## The Young's modulus of ScN (rock salt) as a function of share of Sc replaced by In

I now ask what share of Sc replaced by In brings the Young's modulus of ScN (rock salt) to 277.10 GPa, allowing a tolerance of 3.00 GPa. To find out, I carried out a series of LDA calculations in SIESTA. Calculations are available only at the following settings: 0, 25, 50, 75 and 100 %.

The first run, at 100 %, gives 271.83 GPa.

I began at one end of the range of settings, and the result there was too low. All remaining candidates lie on the opposite side, so the second run uses 75 %. It gives 278.09 GPa. This lies within the tolerance of the target, so I end the search here, after two runs.